We seek, among 9 crystals of space group P-3m1, one whose Debye temperature is 191 K within 8 K, calculating the Debye temperature of one candidate at a time with PBEsol in GPAW 26.7.0. The volume per atom of each candidate is known from earlier calculations:

```
candidate  volume per atom (Å³)
Y2Se3                    25.696
KTlI2                    42.038
SnPb2Te2S                29.747
KTlCl2                   30.890
BaSi2                    24.633
PdPtSe2                  18.165
KTlBr2                   35.213
Cd3Pd2                   19.073
Ca3SeO2                  17.020
```

The choice is guided by earlier results for crystals of space group P-3m1, in which those with a larger volume per atom mostly have a lower Debye temperature.

First candidate: BaSi2, with a Debye temperature of 334 K. Too high. Next candidate, larger in volume per atom: KTlBr2 (35.213 Å³), with 124 K. Estimate (straight line, last two results): volume per atom of 31.837 Å³. Remaining candidate closest to it: KTlCl2, 30.890 Å³. Result: 148 K. The linear estimate for the volume per atom is about 23.145 Å³, and of the remaining candidates Y2Se3 comes nearest, with 25.696 Å³. It gives 190 K. This meets the target of 191 K, so the search ends with this crystal.